I looked for the share of P replaced by Sb at which the density of In5As3P2 (C2) hits 5.280 g/cm³ (tolerance 0.020 g/cm³), using PBEsol in VASP. Runs are only available at 0, 25, 50, 75 and 100 %.

The first run, at 100 %, gives 5.635 g/cm³.

The value from the first run, at the edge of the available settings, is too high. That leaves one direction only, and 50 % gives 5.477 g/cm³.

Right direction, but not far enough, so next is 0 %: 5.273 g/cm³.

That is close enough, so the search stops after three runs.

Every run above is in the table below, in the order it was made.

| share replaced (%) | density (g/cm³) |
|---|---|
| 100 | 5.635 |
| 50 | 5.477 |
| 0 | 5.273 |